The task is to find the strain along [0001] under uniaxial stress that brings the band gap of Li5AuCl6 (R3) to 2.682 eV, within 0.003 eV. Each run is a calculation with PBE in CP2K 2026.2. Only the settings -1.2, 0, +1.2 and +2.4 % can be computed. Values between them are not available.

The first run, at 0 %, gives 2.622 eV. The value is below the target. The direction to move is not yet known, so we try +1.2 %. The result is 2.680 eV. The target is reached at +1.2 %, with 2.680 eV. In total, two runs were needed.